Search for the share of Hf replaced by Ti at which Hf (hcp) reaches a target lattice parameter b

For Hf (hcp), the share of Hf replaced by Ti is varied until the lattice parameter b comes within 0.02 Å of 5.44 Å, with each setting calculated in Quantum ESPRESSO 7.5 at the PBE level. Runs are possible at the following settings only: 0, 25, 50, 75 and 100 %.

At 75 %, a value of 5.20 Å is obtained in the first run.

As the value falls short of the target and the direction of change is not yet known, a further run at 50 % is carried out. It yields 5.29 Å.

A linear estimate places the target at about 8 %. Since 0 % is the nearest setting available, the next run is made there, with a result of 5.55 Å.

The last two runs are joined by a straight line, which meets the target at roughly 21 %. A run at 25 %, the nearest available setting, yields 5.45 Å.

The search therefore ends, the target of 5.44 Å having been reached within the tolerance after four runs.